Searching crystals of space group Cmmm for a wanted mean nearest-neighbour distance

Calculations with PBEsol in the unnamed plane-wave code, one candidate at a time, should find which of 13 crystals of space group Cmmm has a mean nearest-neighbour distance of 1.94 Å within 0.03 Å.

The table below lists the mean atomic mass of each candidate, which is already known:

```
candidate  mean atomic mass (u)
NbMo3                        95
Ta2S5                        75
Al3PtRu2                     80
TaBiSe4                     118
V5Al                         47
InBiF4                       67
VAsH                         42
TiVO4                        27
GdCo3Ni2                     75
ZrNb3C4                      52
Sb4TeSO4                     71
Ta5Mo                       167
ZrHf3C4                      84
```

Among crystals of space group Cmmm, a higher mean atomic mass mostly goes with a larger mean nearest-neighbour distance, as earlier results show. The search uses this to choose its candidates.

We begin with Ta5Mo and obtain 2.78 Å. A lower mean atomic mass should bring the value down, so we try V5Al (47 u) and find 2.50 Å. The result lies above the target. We therefore turn to TiVO4, whose mean atomic mass of 27 u is lower, and obtain 1.92 Å. This crystal is therefore the one the search looks for.